Among 10 crystals of space group P4/mmm that contain oxygen, the one with a minimum direct gap of 2.857 eV, within 0.100 eV, is sought. The minimum direct gap is calculated for one candidate at a time with rSCAN in Quantum ESPRESSO. The geometries were not relaxed in these calculations but had been optimized earlier with r2SCAN.

The table below summarizes the mean atomic mass of each candidate, which does not need to be calculated.

```
candidate	mean atomic mass (u)
BaSrHf2O6	67.8
Sr2ScNbO6	40.9
BaSrHfTiO6	54.7
BaSrZrHfO6	59.1
BaSrZr2O6	50.3
WMoO6	47.0
Ca2ScNbO6	31.4
Ba3ZrHf2O9	66.9
Ba2HfTiO6	59.7
BaSrTi2O6	41.7
```

Among crystals of space group P4/mmm that contain oxygen, earlier results indicate that the minimum direct gap is mostly larger where the mean atomic mass is higher. This trend was used in selecting candidates.

1. Starting with WMoO6, a value of 0.455 eV is obtained.
2. As the value falls short of the target, a candidate with a higher mean atomic mass is chosen, namely BaSrHf2O6 (67.8 u), which yields 4.111 eV.
3. The straight line through the latest two results reaches the target near a mean atomic mass of 60.7 u. Ba2HfTiO6, whose mean atomic mass of 59.7 u is the closest of the remaining candidates, is calculated next and gives 2.884 eV.

This crystal is thus the one sought, and no further candidates were calculated. In total, three runs were made.